**Finding the biaxial strain in the (0001) plane that gives NaGdSeS (R3m) a target strain normal to the plane**

At which biaxial strain in the (0001) plane does the strain normal to the plane of NaGdSeS (R3m) reach -1.56 %, within 0.20 %? We answer this with MACE-MPA-0 calculations in MACE 0.3.16. Keep in mind that runs are possible only at -3, -1.5, +1.5 and +3 %.

We begin with -3 %, which gives 2.12 %. The current value is too high, and since a crystal that is stretched in a plane usually gets thinner across it, we choose +1.5 % for the next run. It yields -1.05 %. We keep going the same way, to +3 %, and obtain -2.09 %. Between +1.5 % and +3 % there is no further setting to try, and neither of them comes within the tolerance of the target, even though -1.56 % lies between their results. The closer one is +1.5 %, giving -1.05 %. Drawing a straight line between the two results, the target is reached at about +2.2 %.